For HfSi2SnO8 (I-4m2), the biaxial strain in the (110) plane is adjusted until the strain normal to the plane comes to 1.266 %, within 0.200 %. The strain normal to the plane is calculated with PBEsol in VASP. Runs are available only at -2, -1, +1 and +2 %.

At +1 %, the first run gives −1.187 %. So far the result is too low. Because a crystal that is stretched in a plane usually gets thinner across it, the search moved to −2 %. That run gave 2.428 %. A straight line through the last two results meets the target near −1.0 %. The run at −1 % gives 1.204 %. This is within the tolerance of the target, so the search stops.